**Searching crystals of space group Cmc2_1 for a chosen minimum direct gap**

We have 11 crystals of space group Cmc2_1 and want one whose minimum direct gap is 2.5 eV, plus or minus 0.2 eV. One candidate at a time, we calculate it with HSE06@PBE in GPAW. Before these calculations, the crystal structures had already been relaxed with r2SCAN.

The table gives the mean atomic mass for each candidate, which we have already.

\begin{tabular}{lr}
\hline
candidate & mean atomic mass (u) \\
\hline
Cs2Se3 & 101 \\
Cs2Te3 & 130 \\
AlGa2N3 & 35 \\
Mg2PbSe2S & 74 \\
Cs2S3 & 72 \\
Zn3SO2 & 43 \\
Zn2CdSe3 & 80 \\
Zn3Te2S & 81 \\
Zr3N2O3 & 44 \\
B2O3 & 14 \\
BaZnF4 & 46 \\
\hline
\end{tabular}

Among crystals of space group Cmc2_1, a higher mean atomic mass has mostly gone with a smaller minimum direct gap in earlier results, so we can use the mean atomic mass as a guide.

1. First we calculate Mg2PbSe2S. The result is 3.1 eV.
2. Since that's too high, we look for a higher mean atomic mass. For Zn3Te2S the mean atomic mass is 81 u, and the result is 2.4 eV.

Since the result is within the tolerance of the target value, this is the crystal we wanted.